Which of 10 crystals of three elements has a band gap of 1.08 eV, within 0.10 eV? Candidates are calculated one by one, using PBEsol+SOC in the unnamed code.

The table below lists the mean nearest-neighbour distance of every candidate, as obtained in earlier calculations.

\begin{tabular}{lrr}
\hline
candidate & structure & mean nearest-neighbour distance (Å) \\
\hline
Ni2SbAs & P-6m2 & 2.45 \\
MgTiSe3 & R-3 & 2.56 \\
HfSiO4 & I4\_1/amd & 1.71 \\
CuSbS2 & R-3m & 2.57 \\
AgGaS2 & I-42d & 2.34 \\
CuSbTe2 & R-3m & 2.84 \\
MgNi2Te3 & P6\_322 & 2.69 \\
BaZrO3 & cubic perovskite & 2.26 \\
LiH2N & I-4 & 1.29 \\
LiMgBi & half-Heusler & 2.82 \\
\hline
\end{tabular}

The selection draws on earlier results for crystals of three elements, in which a larger mean nearest-neighbour distance has mostly been accompanied by a smaller band gap.

1. Starting with MgTiSe3, the band gap comes out at 0.16 eV.
2. This is below the target, so a crystal with a smaller mean nearest-neighbour distance was chosen next: AgGaS2, whose mean nearest-neighbour distance is 2.34 Å. It gives 0.92 eV.
3. The straight line through the two latest results meets the target at a mean nearest-neighbour distance of about 2.29 Å. Among the remaining crystals BaZrO3, with 2.26 Å, is closest, and its result is 3.14 eV.

Outcome: no match found. The guiding rule, taken together with the results so far, places the mean nearest-neighbour distance of the required crystal between 2.26 Å and 2.34 Å. No untried candidate lies in that interval. Closest result recorded: AgGaS2, with 0.92 eV.